## Finding the pressure that gives LiNbO3 (R-3) a chosen mean nearest-neighbour distance

The mean nearest-neighbour distance of LiNbO3 (R-3) is to be brought to 1.9198 Å, within 0.0020 Å, by a suitable choice of pressure. The calculations use PET-OMAD-S in UPET 0.3.1. The choice is limited to 0, 4, 8 and 12 GPa, since these are the only settings at which runs can be made.

The search starts at 0 GPa, with a result of 1.9349 Å. It is known that pressure usually brings the atoms closer together. As the value obtained so far is too high, the search moves to 4 GPa, and the result there is 1.9191 Å. Since this falls within the tolerance, the search is complete after two runs.